For Cs2PtBr6 (Fm-3m), the thickness of a film with (110) faces is varied until the minimum direct gap is 1.62 eV within 0.03 eV. All runs use BLYP in VASP. The structures used here were relaxed with r2SCAN in advance. Calculations can be run at 3.8, 7.5, 11.3 and 15 Å only.

A first run at 11.3 Å yields 1.34 eV. The result lies below the target, and a single run gives no direction. The run at 15 Å gives 1.32 eV. Moving the other way, to 7.5 Å, gives 1.62 eV. This meets the target within the tolerance. The search ends after three runs.